Mean nearest-neighbour distance of W2SiC (P-6m2) as a function of thickness of a film with (11-20) faces

For W2SiC (P-6m2), the thickness of a film with (11-20) faces is sought that gives a mean nearest-neighbour distance of 2.243 Å, with a tolerance of 0.002 Å. All runs use PET-MAD-S 1.6 in UPET 0.3.1. No setting other than 5.9, 7.4, 8.9 and 10.4 Å can be used in the runs.

An initial run at 7.4 Å returns 2.225 Å. The value falls short of the target, and one run does not show which way to go, so 5.9 Å is tried next. It gives 2.198 Å.

This moved away from the target. Going to the other side, at 8.9 Å, gives 2.227 Å. Right direction, insufficient step. Next run at 10.4 Å: 2.243 Å. That lies within the tolerance, and no further runs are needed.

All calculations performed are summarised in the following table, in chronological order.

```
thickness (Å)  mean nearest-neighbour distance (Å)
7.4                                          2.225
5.9                                          2.198
8.9                                          2.227
10.4                                         2.243
```